Here is how I found the thickness of a film with (11-20) faces at which GaSb (wurtzite) has an ionisation energy of 5.11 eV, to within 0.02 eV. All runs were done with LDA in the unnamed code. The settings open to us are 6.4, 8.5, 10.7 and 12.8 Å, and no other values can be run.

At 10.7 Å, the first calculation came out at 4.87 eV. Since the result was too low and one point alone gives no direction, I added a run at 12.8 Å, which came out at 4.79 eV.

That step went the wrong way, so I tried 6.4 Å, on the other side, which gave 5.11 eV. Since this lies within the tolerance, the search was complete after three runs.